# Choosing the biaxial strain in the (0001) plane that gives HgS (P6_3mc) a target volume per atom

Problem: at which biaxial strain in the (0001) plane does the volume per atom of HgS (P6_3mc) reach 26.2 Å³, within 0.1 Å³? We answer this with PBEsol calculations in VASP 6.6.1. Calculations are available only at the following settings: 0, +0.75, +1.5 and +2.25 %.

At 0 %, the first result is 25.5 Å³. Physics tells us that stretching a crystal usually gives it more volume. With the current value too low, the search moves to +0.75 %, which gives 25.7 Å³. From a linear estimate based on the last two results, the target lies near +2.63 %. At +2.25 %, the closest setting, the result is 26.2 Å³. This is within the tolerance, so the search ends.